**Screening films that contain aluminium by surface energy**

Which of 11 films that contain aluminium reaches a surface energy of 1.117 J/m², within 0.060 J/m²? We answer this with MACE-MPA-0+D3(BJ) in MACE 0.3.16, calculating one candidate at a time.

Earlier calculations give the mean nearest-neighbour distance of each candidate, listed below.

\begin{tabular}{lrrr}
\hline
candidate & crystal structure & film & mean nearest-neighbour distance (Å) \\
\hline
AlN(10-10) & wurtzite & 8.1 Å & 1.8335 \\
ScAlCu2O4(010) & C2/m & 7.6 Å & 1.8641 \\
ScAl2Ga3N6(10-10) & P31m & 4.8 Å & 1.8616 \\
TaAlO4(100) & C2/m & 11.6 Å & 1.8697 \\
Al2GaP3(010) & Imm2 & 5.8 Å & 2.3162 \\
AlP(110) & zinc blende & 11.6 Å & 2.3301 \\
Al4GaSb5(010) & Imm2 & 10.9 Å & 2.6381 \\
Al3GaIn2N6(10-10) & P31m & 9.9 Å & 1.9108 \\
GaAlN2(010) & Cm & 4.7 Å & 1.8473 \\
NbAlO4(010) & Pnc2 & 4.6 Å & 1.7754 \\
AlAs(001) & Pa-3 & 13.9 Å & 2.4167 \\
\hline
\end{tabular}

In earlier results, films that contain aluminium whose mean nearest-neighbour distance is larger mostly show a surface energy that is lower. The choice of candidates relies on this.

1. The first candidate is ScAl2Ga3N6(10-10), with a surface energy of 2.231 J/m².
2. To bring the value down, the next candidate is AlAs(001), with a larger mean nearest-neighbour distance of 2.4167 Å. It gives 0.715 J/m².
3. From a straight line through the last two points, the target lies at a mean nearest-neighbour distance near 2.2695 Å. The nearest remaining crystal, Al2GaP3(010) at 2.3162 Å, returns 1.113 J/m².

The result falls within the tolerance of the target, so this crystal is the one sought, found after three runs.